For ZrTiO4 (I-4m2), the aim was to find the biaxial strain in the (001) plane at which the mean nearest-neighbour distance reaches 1.969 Å, to within 0.001 Å. The calculations were made with LDA in the unnamed code. Runs are possible only at the following settings: -1, 0, +1 and +2 %.

The starting point was 0 %, where the result was 1.961 Å. With the result too low, I relied on the fact that stretching a crystal usually moves its atoms apart. That points towards +1 %, which gave 1.964 Å. On a straight line through the two latest runs, the target falls at about +2.7 %. The run at +2 %, the closest available, gave 1.968 Å. As this is within the tolerance, no further runs were needed. The search took three runs in total.